Selection of a crystal with a target effective hole mass from crystals of four elements

Calculations with optB88-vdW in VASP 6.6.1 are used to identify which of 11 crystals of four elements has an effective hole mass of 1.97 mₑ, within 0.08 mₑ. The candidates are treated one at a time. All values refer to crystal structures that had been relaxed with r2SCAN in an earlier step.

The following table lists the minimum direct gap of the candidates, taken from earlier calculations.

| candidate | minimum direct gap (eV) |
|---|---|
| TaNb2AsO10 (Amm2) | 3.14 |
| K3NaTe2O6 (P-3) | 3.87 |
| K3NaW2O6 (P-3) | 2.09 |
| Na2GaInS4 (I-4) | 2.23 |
| MgZnCd2Se4 (Cm) | 0.95 |
| Al2Ga2As3P (P-4m2) | 1.18 |
| Si3Ge2SnN8 (Pm) | 2.69 |
| MgZnCd2S4 (Cm) | 1.58 |
| MgZnCd2Te4 (Cm) | 0.99 |
| ZrHf2SnO8 (I-42m) | 3.94 |
| Li2GaInS4 (I-4) | 2.53 |

Among crystals of four elements, a larger minimum direct gap has mostly gone with a larger effective hole mass in earlier results, and the search makes use of this.

The first candidate is MgZnCd2Se4, whose effective hole mass comes out as 0.25 mₑ. The result lies below the target. Moving to a larger minimum direct gap, the next candidate is Si3Ge2SnN8, at 2.69 eV, and it gives 1.43 mₑ. A straight line through the last two results puts the target at a minimum direct gap of about 3.49 eV. TaNb2AsO10 comes nearest among those left, at 3.14 eV. It gives 1.95 mₑ. This crystal is therefore the one sought, and the search ends.